The aim of this part of the work was to locate the pressure for which the lattice parameter c of Hf2CoNi2Si4 (Imm2) equals 10.97 Å within a tolerance of 0.06 Å. The calculations were carried out with PBE in VASP 6.6.1. Since runs are possible only at 0, 2.5, 5 and 10 GPa, the answer is restricted to these values.

An initial calculation at 0 GPa yields 11.15 Å. It is known that pressure usually shortens the lattice parameters. As the current result was too high, this pointed to 2.5 GPa as the next setting, and the run there gave 10.98 Å. This value lies within the tolerance, so the search was complete after two runs.